At which biaxial strain in the (001) plane does the density of Sc3AlN4 (P2_1/m) attain 4.46 g/cm³, within a tolerance of 0.01 g/cm³? This question is addressed by PET-MAD-S 1.6 calculations in UPET. Calculations could be carried out only at -3.6, -2.4, -1.2 and 0 %.

An initial calculation at 0 % yields 4.29 g/cm³. The current value is too low. As stretching a crystal usually lowers its density, the appropriate next setting is -1.2 %, for which the calculation returned 4.38 g/cm³.

A linear estimate from the last two runs gives about -2.3 %. The nearest setting that can be used is -2.4 %, yielding 4.47 g/cm³. With this result inside the tolerance, the search is complete after three runs in total.